Among 11 crystals of space group P-3m1 that contain sulfur, one was sought whose maximum zone-centre phonon frequency without LO shift came to 325.48 cm⁻¹, to within 5.00 cm⁻¹. The candidates were calculated one by one with PBEsol, using GPAW.

The table below lists the mean nearest-neighbour distance of the candidates, taken from earlier calculations.

```json
[
  {"candidate": "Mg2SnS3", "mean nearest-neighbour distance (Å)": 2.6569},
  {"candidate": "CdAg2S2", "mean nearest-neighbour distance (Å)": 2.6407},
  {"candidate": "KIrS2", "mean nearest-neighbour distance (Å)": 2.5761},
  {"candidate": "Ge3Se2S", "mean nearest-neighbour distance (Å)": 2.7279},
  {"candidate": "Ba2SnS3", "mean nearest-neighbour distance (Å)": 3.0589},
  {"candidate": "LiSbS2", "mean nearest-neighbour distance (Å)": 2.7041},
  {"candidate": "BaAg2S2", "mean nearest-neighbour distance (Å)": 2.7143},
  {"candidate": "Sn3SeS2", "mean nearest-neighbour distance (Å)": 2.8884},
  {"candidate": "Na3LiS4", "mean nearest-neighbour distance (Å)": 2.4910},
  {"candidate": "Ge3SeS2", "mean nearest-neighbour distance (Å)": 2.6906},
  {"candidate": "Pb3SeS2", "mean nearest-neighbour distance (Å)": 2.9666}
]
```

The selection was guided by earlier results for crystals of space group P-3m1 that contain sulfur, in which the maximum zone-centre phonon frequency without LO shift was mostly lower where the mean nearest-neighbour distance was larger.

For Mg2SnS3, the first candidate, the maximum zone-centre phonon frequency without LO shift was 344.28 cm⁻¹.

This was too high, so a crystal with a larger mean nearest-neighbour distance was taken next: LiSbS2, whose mean nearest-neighbour distance was 2.7041 Å. It gave 324.36 cm⁻¹.

This crystal matched the target, and the search was complete after two runs.